## YSc4In3N8 (Pm) and its volume per atom: a scan of biaxial strain in the (001) plane

The aim is to find the biaxial strain in the (001) plane at which the volume per atom of YSc4In3N8 (Pm) reaches 12.342 Å³, to within 0.030 Å³. This is determined from calculations with PET-MAD-S 1.6 in UPET. Calculations are available only at -1.6, -0.8, 0, +0.8 and +1.6 %.

The search begins at 0 %, which gives 12.186 Å³. At this stage the result is too low. It is known that stretching a crystal usually gives it more volume, so the search moved to +1.6 %, which gave 12.483 Å³. A linear estimate from the last two runs puts the target at roughly +0.84 %. The closest setting available is +0.8 %, and it gives 12.334 Å³. This meets the target within the tolerance, so the search is complete after three runs.

The runs discussed, in the order in which they were done:

```
strain (%)  volume per atom (Å³)
0                         12.186
1.6                       12.483
0.8                       12.334
```